**Adjusting the biaxial strain in the (11-20) plane to reach a target band gap in MgZnCdO3 (P3m1)**

For MgZnCdO3 (P3m1), we want to find the biaxial strain in the (11-20) plane at which the band gap comes to 1.66 eV, within 0.01 eV. We answer this with calculations using r2SCAN in VASP. Before we look for an answer, keep in mind that calculations can only be run at a fixed set of settings, namely -2, -1, 0, +1 and +2 %.

Our first calculation is at +2 %, and the result is 1.45 eV. With +1 %, the next run gives 1.56 eV. We chose this setting because the first run, made at one end of the range, gave a value that was too low, which leaves only the settings on one side. If we draw a straight line through the last two results, it meets the target at roughly +0.1 %. We take the closest available setting, 0 %, and get 1.67 eV. That result lies within the tolerance, and we can stop here. The search took three runs.